Which of these 12 elemental crystals reaches a Young's modulus of 102.81 GPa, to within 3.00 GPa? Candidates were calculated one by one, PBE+D3(BJ) in GPAW 26.7.0.

The volume per atom of each candidate is known from earlier calculations:

| candidate | volume per atom (Å³) |
|---|---|
| Sb (Pm-3m) | 28.460 |
| Te (P3_121) | 31.719 |
| Te (P3_221) | 31.727 |
| As (Cmce) | 21.698 |
| S (P3_121) | 23.475 |
| Al (fcc) | 15.816 |
| Bi (Pm-3m) | 33.612 |
| Ag (fcc) | 16.867 |
| Te (Pm-3m) | 31.112 |
| Cu (fcc) | 11.418 |
| Au (fcc) | 17.500 |
| Ge (Pm-3m) | 19.152 |

Previous results for elemental crystals say that a larger volume per atom mostly means a lower Young's modulus, at least within this group. The search relies on that.

First candidate: Te (P3_121), with a Young's modulus of 60.77 GPa. Too low. Moving to a smaller volume per atom, I ran S (volume per atom 23.475 Å³) and got 24.64 GPa. For S the value moved away from the target. The tendency with volume per atom does not hold here. Since the value is too low, a smaller volume per atom is needed. Cu, with 11.418 Å³, gives 162.84 GPa. From a straight-line estimate the target should lie at a volume per atom of about 16.655 Å³. Next is Ag (16.867 Å³), giving 93.95 GPa. A linear estimate through the last two runs gives about 16.166 Å³ in volume per atom. The closest candidate not yet run is Al, at 15.816 Å³. It gives 103.78 GPa. This crystal meets the target within the tolerance. Total: five runs.